## Matching a chosen formation energy within a set of crystals of space group P2/m

We want to find, among 11 crystals of space group P2/m, one with a formation energy of -1.4222 eV/atom give or take 0.0600 eV/atom. Each candidate is calculated in turn using Quantum ESPRESSO with PBE.

The table below lists the mean nearest-neighbour distance of each candidate, taken from earlier calculations.

```
candidate,mean nearest-neighbour distance (Å)
ZnGaAgAs2,2.69
W3Mo,2.75
Zr2HfN3,2.27
ZrMo3N4,2.19
AlInCu2O4,1.91
TiMo3N4,2.16
HfMo3N4,2.19
AlCoCu2,2.48
Al2CuPt,2.63
Fe2CoPt,2.62
TiNbN2,2.14
```

In earlier results for crystals of space group P2/m, the formation energy was mostly higher where the mean nearest-neighbour distance was larger. We use that to pick the next candidate.

We start with AlInCu2O4, which gives -1.5234 eV/atom.

Too low, so we pick a candidate with a larger mean nearest-neighbour distance. TiNbN2 has 2.14 Å and gives -1.3804 eV/atom.

The result lies within the tolerance, which makes this crystal the answer.